Our candidates are 12 crystals that contain silver. The goal is a band gap of 2.44 eV, within 0.10 eV. Each calculation uses PBE+D3 in VASP and covers one crystal. Before these calculations, the structures had been relaxed with PBE.

The table below gives the known mean atomic mass of each candidate.

| candidate | mean atomic mass (u) |
|---|---|
| RbAgAu6S4 (Cm) | 125.28 |
| AgHgAsS3 (Cc) | 79.93 |
| LaAgO2 (R-3m) | 69.69 |
| In2AgS4 (I4/mmm) | 66.54 |
| InAg (CsCl type) | 111.34 |
| InAg6Bi (Pmm2) | 121.38 |
| Na4AgCl5 (Immm) | 37.71 |
| Ag2SnF6 (P-31m) | 49.83 |
| Ag3AuAs4O12 (C2) | 50.61 |
| Na5AgF6 (P2/m) | 28.07 |
| AgAsO3 (C2/c) | 46.16 |
| AgAuAs2O6 (C2/c) | 55.07 |

Earlier results for crystals that contain silver show that those with a higher mean atomic mass mostly have a smaller band gap. We use this to guide the choice.

We begin with RbAgAu6S4 and get 0.97 eV. That is too low. So next we pick a crystal with a lower mean atomic mass: AgHgAsS3, at 79.93 u. It gives 1.18 eV. The result is too low. We move to a lower mean atomic mass and take AgAsO3 (46.16 u). It gives 0.77 eV. AgAsO3 moved us away from the target. The mean atomic mass alone does not decide the result. The search continues. We are below the target. So we look for a lower mean atomic mass. Na5AgF6, at 28.07 u, gives 2.45 eV. That is close enough to 2.44 eV. This crystal is the one we wanted.